# Finding a crystal with a target elastic constant C13 among crystals that contain indium

The question is which of 13 crystals that contain indium has an elastic constant C13 of 26.5 GPa, within 2.0 GPa. The elastic constant C13 was calculated for one candidate at a time, with MACE-MPA-0 in MACE.

The mean nearest-neighbour distance of each candidate is known from earlier calculations and is listed below.

| candidate | structure | mean nearest-neighbour distance (Å) |
|---|---|---|
| In4Ni3Cu3Ag2 | P3m1 | 2.6179 |
| Al3In3P4N2 | P3m1 | 2.2499 |
| Al2In5As5P2 | R3m | 2.5622 |
| Ga2InBiO6 | P-3m1 | 2.0338 |
| AlGa4InSb6 | P3m1 | 2.6953 |
| AlIn3P3N | P3m1 | 2.3543 |
| In2BAsP2 | P3m1 | 2.3225 |
| Al2GaIn4As7 | R3m | 2.5565 |
| ScAlIn2N4 | R3m | 2.2314 |
| LaYIn2O6 | P3m1 | 2.2899 |
| GaIn3Cu4O8 | P-3m1 | 1.9357 |
| AlIn2As2P | P3m1 | 2.5349 |
| V2InN | P6_3/mmc | 2.2238 |

For crystals that contain indium, previous results indicate that the mean nearest-neighbour distance and the elastic constant C13 tend to move in opposite directions: where the mean nearest-neighbour distance is larger, the elastic constant C13 is mostly lower. This informs the order of candidates. The calculation for GaIn3Cu4O8, the first candidate, gives 83.5 GPa. The value is too high. Moving to a larger mean nearest-neighbour distance, the next candidate was AlIn3P3N, with 2.3543 Å, and it gave 44.9 GPa. A linear estimate from the last two results points to a mean nearest-neighbour distance near 2.5538 Å. The closest remaining candidate is Al2GaIn4As7, at 2.5565 Å, which gives 33.0 GPa. Draw a straight line through the last two points. It reaches the target at a mean nearest-neighbour distance of roughly 2.6669 Å. AlGa4InSb6, at 2.6953 Å, is the closest match left. It gives 25.2 GPa. The result agrees with 26.5 GPa, which identifies this crystal as the one sought.